## Control of the volume per atom of MgMnTe2 (Cm) by strain along [001] under uniaxial stress

The target is a volume per atom of 31.454 Å³ ± 0.010 Å³ for MgMnTe2 (Cm). The required strain along [001] under uniaxial stress is found from PBEsol runs in VASP 6.6.1. Calculations are available only at 0, +0.75, +1.5 and +2.25 %.

At 0 %, the result is 31.382 Å³. The value is too low. Since stretching a crystal usually gives it more volume, the next setting is +1.5 %, which gives 31.524 Å³.

A straight line through the last two runs reaches the target at about +0.76 %. The nearest available setting, +0.75 %, gives 31.455 Å³. This is within tolerance, and the search ends.